Sought is a crystal among 14 crystals of space group R3c whose formation energy is -2.480 eV/atom (within 0.050 eV/atom). Candidates are calculated one after the other with PBE+U, using VASP 6.6.1.

Already available for all candidates is the mean atomic mass, as listed below.

```json
[
  {"candidate": "VRhO3", "mean atomic mass (u)": 40.4},
  {"candidate": "CrCoO3", "mean atomic mass (u)": 31.8},
  {"candidate": "NbMnO3", "mean atomic mass (u)": 39.2},
  {"candidate": "ZrMnO3", "mean atomic mass (u)": 38.8},
  {"candidate": "CaCo2B2O7", "mean atomic mass (u)": 24.3},
  {"candidate": "Na2V3CoO8", "mean atomic mass (u)": 27.6},
  {"candidate": "TiVO3", "mean atomic mass (u)": 29.4},
  {"candidate": "NiPbO3", "mean atomic mass (u)": 62.8},
  {"candidate": "VCrO3", "mean atomic mass (u)": 30.2},
  {"candidate": "FeSbO3", "mean atomic mass (u)": 45.1},
  {"candidate": "BiFeO3", "mean atomic mass (u)": 62.6},
  {"candidate": "Na2V3MnO8", "mean atomic mass (u)": 27.3},
  {"candidate": "CdCo2B2O7", "mean atomic mass (u)": 30.3},
  {"candidate": "CrSbO3", "mean atomic mass (u)": 44.4}
]
```

Earlier results for crystals of space group R3c show that those with a higher mean atomic mass mostly have a higher formation energy. This was used to guide the choice of candidates. For ZrMnO3, the first candidate, a formation energy of -3.121 eV/atom is calculated. The value lies below the target, and a candidate with a higher mean atomic mass is taken: BiFeO3 (62.6 u), which gives -1.683 eV/atom. Following a straight line through the last two results, a mean atomic mass of about 49.4 u should fit. FeSbO3, with 45.1 u, is the nearest remaining and gives -1.671 eV/atom. For FeSbO3, the value moved away from the target, contrary to the rule of thumb. The mean atomic mass is therefore not the only factor, and the search goes on. Since the value is too high, a lower mean atomic mass is looked for. VRhO3 (40.4 u) is chosen and gives -1.845 eV/atom. The result is above the target. NbMnO3, whose mean atomic mass is lower (39.2 u), is calculated next, and -2.497 eV/atom is obtained. With -2.497 eV/atom, NbMnO3 lies within the tolerance, and the search ends after five runs.